We search 10 crystals of space group I4/mmm for a maximum zone-centre phonon frequency without LO shift of 1301 cm⁻¹, within 20 cm⁻¹, calculating one candidate after another with revPBE as implemented in SIESTA. Below we list the mean atomic mass, which is already available for all candidates.

<table>
<tr><th>candidate</th><th>mean atomic mass (u)</th></tr>
<tr><td>BaRu2Bi2</td><td>151</td></tr>
<tr><td>Hf2Au</td><td>185</td></tr>
<tr><td>BaAl4</td><td>49</td></tr>
<tr><td>LaAl4</td><td>49</td></tr>
<tr><td>HfAu2</td><td>191</td></tr>
<tr><td>ZnIr2B2</td><td>94</td></tr>
<tr><td>Al2Mo</td><td>50</td></tr>
<tr><td>WSi2</td><td>80</td></tr>
<tr><td>TiH2</td><td>17</td></tr>
<tr><td>ScAu2</td><td>146</td></tr>
</table>

For crystals of space group I4/mmm, a higher mean atomic mass has mostly gone along with a lower maximum zone-centre phonon frequency without LO shift in earlier results. That trend guides which candidate to try.

Our first calculation, for ZnIr2B2, yields 700 cm⁻¹. With the result below the target, we try TiH2, whose mean atomic mass of 17 u is lower. Its result is 1312 cm⁻¹. So this crystal is the one sought, found in two runs.